**Finding the biaxial strain in the (001) plane that gives Th2BrN2Cl (P2_1/m) the right volume per atom**

Calculations with MACE-MPA-0 in MACE are used to track down the biaxial strain in the (001) plane at which the volume per atom of Th2BrN2Cl (P2_1/m) comes to 19.895 Å³, allowing a margin of 0.080 Å³. Because runs can only be performed at -3, -1.5, 0, +1.5 and +3 %, the question comes down to choosing among these settings.

A first calculation at +3 % yields 21.584 Å³. So far the result is too high. Physics offers a guide here: stretching a crystal usually gives it more volume. Following that hint, the next run uses +1.5 % and yields 21.101 Å³.

Heading the right way but not yet far enough, the search pushes on to 0 %, where the result is 20.675 Å³. A straight line through the last two runs reaches the target at about -2.7 %. The nearest available setting is -3 %, which gives 19.895 Å³. This is within the tolerance of the target value, so no further runs are needed.